The target is a volume per atom of 20.1 Å³ for CaZn2 (Imma), with a tolerance of 0.1 Å³. The setting varied is pressure. Each run is a PBEsol calculation in GPAW. No setting other than 0, 1, 2 and 3 GPa is open for a run.

First run: 19.0 Å³ at 3 GPa.

A value that is too low calls for a change of setting. It is known that pressure lowers the volume per atom. This points to 1 GPa. With 1 GPa, the value is 19.7 Å³.

The last two points, joined by a straight line, meet the target at about -0.1 GPa. The closest setting on offer is 0 GPa. There the value is 20.1 Å³.

The search ends here, after three runs. The result is within the tolerance.